**Finding the biaxial strain in the (0001) plane that gives CaAl2Si2 (P-3m1) the minimum optical phonon frequency I want**

The aim is to locate the biaxial strain in the (0001) plane for which the minimum optical phonon frequency of CaAl2Si2 (P-3m1) comes to 108 cm⁻¹ within 1 cm⁻¹, using PBEsol in SIESTA. Runs are only possible at 0, +1, +2 and +3 %, so the answer has to come from one of those settings.

Starting at 0 %, the calculation yields 124 cm⁻¹.
The first run used the setting at the very end of the range, and its result was too high, so the search continued with the settings on the only side left, beginning with +1 %. It gave 118 cm⁻¹.
Following a linear estimate based on the last two runs, the target lies near +2.7 %. The nearest available choice, +3 %, gives 109 cm⁻¹.
That falls within the tolerance, so no further runs are needed.